## CaHfN2 (R-3m): adjusting share of Hf replaced by Zr to reach a set lattice parameter a

This search aimed to find the share of Hf replaced by Zr that brings the lattice parameter a of CaHfN2 (R-3m) to 3.286 Å, within 0.001 Å. All runs used PBEsol in the unnamed code. Only the settings 0, 33.3, 66.7 and 100 % were available for the runs.

At 66.7 %, the first calculation gave 3.277 Å. Because the value was too low and one run gave no direction, we made a second run at 33.3 %. It came out at 3.268 Å. The value moved away from the target, and the next run was placed on the other side, at 100 %. It gave 3.286 Å. The value was within the tolerance, so we stopped after three runs.